The question was at which biaxial strain in the (010) plane the volume per atom of Rb2K3Cl5 (C2/m) reaches 27.6 Å³, within 0.1 Å³. I answered it with PBEsol calculations in GPAW. Runs are possible at -1.2, 0, +1.2 and +2.4 % and at no setting in between.

I started at 0 %, which gave 27.3 Å³.

With the current value too low, and given that stretching a crystal usually gives it more volume, the sensible next step was +1.2 %. It produced 27.6 Å³.

Since that falls inside the tolerance, no further runs were needed. In total it took two runs.